**Search among crystals of space group P1 for a target formation energy**

This report covers a search among 14 crystals of space group P1 for a formation energy of -0.513 eV/atom within 0.090 eV/atom. Each candidate is calculated separately with PBEsol in VASP 6.6.1. The candidates and their volumes per atom, as obtained in earlier calculations, are listed here.

| candidate | volume per atom (Å³) |
|---|---|
| YScAl2N4 | 10.837 |
| Mg4HfSi2SnN8 | 12.214 |
| Zn2SnPbSb2As2 | 28.629 |
| Ga6As3PN2 | 17.688 |
| ZnHg2PbTe4 | 32.142 |
| Al4Cu4Te3SeS4 | 21.523 |
| AlGaIn2Se6 | 26.860 |
| ScInSiGeO7 | 12.241 |
| Sc2TeSeO | 19.409 |
| HfTi2Si3O12 | 16.348 |
| Ga4SbAs2P | 23.349 |
| AlGa3In4As4P4 | 23.960 |
| Al6Ga4In2As3P9 | 21.711 |
| Na3LiB4O8 | 12.240 |

Guiding rule, from earlier results for crystals of space group P1: the volume per atom and the formation energy mostly rise together, so a larger volume per atom points to a higher formation energy. Run 1: Sc2TeSeO, -1.989 eV/atom. The value falls short of the target. Next is Zn2SnPbSb2As2, which has a larger volume per atom (28.629 Å³). Result: 0.018 eV/atom. A straight line through the two latest points meets the target near a volume per atom of 26.190 Å³, so AlGaIn2Se6 (26.860 Å³) is chosen. Result: -0.574 eV/atom. The value agrees with -0.513 eV/atom within tolerance, which identifies this crystal as the one being searched for.